**Screening crystals that contain titanium for a target value of the maximum zone-centre phonon frequency without LO shift**

From 11 crystals that contain titanium, a crystal is to be identified whose maximum zone-centre phonon frequency without LO shift is 455.9 cm⁻¹, within 10.0 cm⁻¹. The maximum zone-centre phonon frequency without LO shift is obtained one candidate at a time from PET-OMAD-S calculations in UPET 0.3.1. The volume per atom of each candidate is known from earlier calculations and is listed below.

| candidate | volume per atom (Å³) |
|---|---|
| TiVSi4 (F222) | 13.123 |
| Ti2NbN2 (R3m) | 11.304 |
| TiTaN2 (I4_1/amd) | 9.915 |
| ScTiGa2 (Pmm2) | 17.885 |
| TiMoN (Pmn2_1) | 11.728 |
| Ti2SiGe (Pmmm) | 14.817 |
| Ti3V2N5 (R-3m) | 8.943 |
| Zr2Hf2TiN5 (I4mm) | 11.190 |
| Hf3TiNb2N6 (C2/m) | 10.771 |
| Ti4C3N (Pm-3m) | 9.715 |
| TiCu (CsCl type) | 13.989 |

Among crystals that contain titanium, the maximum zone-centre phonon frequency without LO shift has in earlier results mostly fallen as the volume per atom rises, and the search is guided accordingly.

The first candidate is TiMoN, whose maximum zone-centre phonon frequency without LO shift comes out as 600.5 cm⁻¹.

To lower the result, the search moves to a larger volume per atom: Ti2SiGe, with 14.817 Å³, gives 361.6 cm⁻¹.

The last two results suggest, by a linear estimate, a volume per atom of about 13.598 Å³. TiCu is closest among those left, at 13.989 Å³. It yields 201.0 cm⁻¹.

The rule of thumb fails for TiCu, whose result moved away from the target. The volume per atom is thus not decisive on its own, and further candidates are calculated. To raise the result, the search moves to a smaller volume per atom: TiVSi4, with 13.123 Å³, gives 458.0 cm⁻¹.

This crystal therefore satisfies the condition, and the search ends after four runs.